### Setting the mean nearest-neighbour distance of BaSrZr2O6 (P4/mmm) through the choice of biaxial strain in the (001) plane

We seek the biaxial strain in the (001) plane at which the mean nearest-neighbour distance of BaSrZr2O6 (P4/mmm) reaches 2.271 Å within 0.002 Å, using calculations with rigid-ion Morse in LAMMPS. Computations were restricted to 0, +1, +2 and +3 %.

The first run, at 0 %, gives 2.257 Å.

As stretching a crystal usually moves its atoms apart and the result so far is too low, the search moves to +2 %, giving 2.274 Å.

The results at 0 % and +2 % bracket the target. A run at +1 %, between the two, gives 2.266 Å.

The search ends without a match: +1 % and +2 % are adjacent settings whose results bracket 2.271 Å, but both lie outside the tolerance. +2 % comes closest, at 2.274 Å, and a straight line between the two results meets the target near +1.6 %.